Calculations with PBEsol in SIESTA are used to find the biaxial strain in the (110) plane at which CsO2 (I4/mmm) has a Fermi velocity of 0.978 ×10⁵ m/s, within 0.006 ×10⁵ m/s. Calculations can be carried out at 0, +1, +2 and +3 % and at no other settings.

The initial calculation is performed at 0 % and yields 0.992 ×10⁵ m/s.

The first run was made at one end of the available settings, and its value was too high. Only settings on one side remain, so +2 % was run next. It gave 0.926 ×10⁵ m/s.

The target is enclosed by the runs at 0 % and +2 %, so +1 % is calculated next and gives 0.960 ×10⁵ m/s.

Between the adjacent settings 0 % and +1 % the result passes 0.978 ×10⁵ m/s, but neither run is within the tolerance. The search therefore ends with no setting found. 0.992 ×10⁵ m/s, for 0 %, is the closest value, and a straight line between the two results reaches 0.978 ×10⁵ m/s at about +0.4 %.